# Adjustment of share of Ta replaced by Zr to a target mean nearest-neighbour distance in TaC (rock salt)

The question is at which share of Ta replaced by Zr the mean nearest-neighbour distance of TaC (rock salt) reaches 2.261 Å, within 0.005 Å. It is answered by calculations with PBEsol in GPAW 26.7.0. At settings other than 0, 25, 50, 75 and 100 %, no runs could be done.

The first run, at 100 %, gives 2.332 Å. Since the search began at an end of the range and the result there is too high, only one side of the range is left to examine. The calculation at 50 % gives 2.261 Å. The deviation from the target is now within the tolerance, and the search is concluded.